The aim of this part of the work was to locate the biaxial strain in the (001) plane for which the minimum direct gap of ZnHgI4 (P-4m2) equals 1.326 eV within a tolerance of 0.004 eV. The calculations were carried out with LDA in Quantum ESPRESSO. The geometries underlying these results were relaxed with PBE+D3(BJ) in a preceding step. Since runs are possible only at -2.4, -1.2, 0, +1.2 and +2.4 %, the answer is restricted to these values.

The first calculation, at 0 %, gives 1.310 eV. This value is too low, and since a single run does not show in which direction to proceed, a second calculation was performed at +2.4 %, giving 1.242 eV. Since the change went the wrong way, the following run was placed on the opposite side, at -1.2 %. It gives 1.328 eV. This is close enough to the target of 1.326 eV to fall within the tolerance, which ended the search.

For completeness, every run discussed in this section is collected in the following table, arranged in the order in which it was carried out.

| strain (%) | minimum direct gap (eV) |
|---|---|
| 0 | 1.310 |
| 2.4 | 1.242 |
| -1.2 | 1.328 |